Calculations with AM05 in SIESTA 5.4.2 are used to find the share of In replaced by Ga at which the lattice parameter c of AlIn3O6 (R3) equals 14.086 Å within 0.004 Å. The available settings are 0, 33.3, 66.7 and 100 %. No other setting can be run.

At 0 %, the first calculation gives 14.098 Å.

The first run used the setting at one end of the range, and its result was too high. Only settings on one side remain, so the next run used 33.3 %, which gave 14.088 Å. This is within the tolerance. The search is complete after two runs.